Which of the tantalum vacancies in crystals that contain niobium has the wanted defect formation energy

The question is which of 8 tantalum vacancies in crystals that contain niobium has a defect formation energy of 2.602 eV to within 0.060 eV. The defect formation energy is obtained candidate by candidate from SevenNet-0 calculations in SevenNet 0.13.0. For reference, the table lists the outward shift of the neighbours of each candidate, taken from earlier calculations.

```
candidate  crystal structure                                       defect  mean outward shift of neighbours (Å)
HfTaNbC3                Imm2                 Ta vacancy, cell of 29 atoms                                 0.088
K2TaNbO6               Fm-3m                 Ta vacancy, cell of 39 atoms                                 0.106
Ta3Nb                  Fm-3m  Ta vacancy (next to 8 Ta), cell of 31 atoms                                -0.087
TaNbRu6               P4/mmm                 Ta vacancy, cell of 31 atoms                                -0.100
TaNb3C4                Pm-3m                 Ta vacancy, cell of 31 atoms                                 0.046
TaNbC2                  R-3m                 Ta vacancy, cell of 27 atoms                                 0.062
Hf2TaNbC4               P2/m                 Ta vacancy, cell of 31 atoms                                 0.072
TaNbC                   P2/m                 Ta vacancy, cell of 23 atoms                                 0.066
```

Among tantalum vacancies in crystals that contain niobium, a larger outward shift of the neighbours has mostly gone together with a higher defect formation energy in earlier results. This trend, which we apply only within tantalum vacancies in crystals that contain niobium, guides our choice.

The first candidate is the Ta vacancy in TaNbC2, whose defect formation energy comes out at 3.511 eV.

Since the result is above the target, we turn to a crystal with a smaller outward shift of the neighbours, namely the Ta vacancy in TaNb3C4 (0.046 Å). It gives 3.705 eV.

The result for the Ta vacancy in TaNb3C4 moved away from the target, against the rule of thumb, so the outward shift of the neighbours is not all that counts. The search continues nonetheless. Since the result is above the target, we turn to a crystal with a smaller outward shift of the neighbours, namely the Ta vacancy in Ta3Nb (-0.087 Å). It gives 2.569 eV.

This is the crystal we were looking for, so the search ends here after three runs.